We sought the strain along [001] under uniaxial stress at which the volume per atom of AlAs (zinc blende) reaches 23.014 Å³, within 0.020 Å³, using PBE+D3(BJ) calculations in VASP. Only the settings 0, +1.5, +3 and +4.5 % are accessible in the present set of runs.

We started at 0 %, which gives 22.772 Å³.

At this stage the result was too low. It is known that stretching a crystal usually gives it more volume, so +3 % was chosen next, giving 23.006 Å³. Since this result is within the tolerance, no further runs were needed. In total, the search took two runs.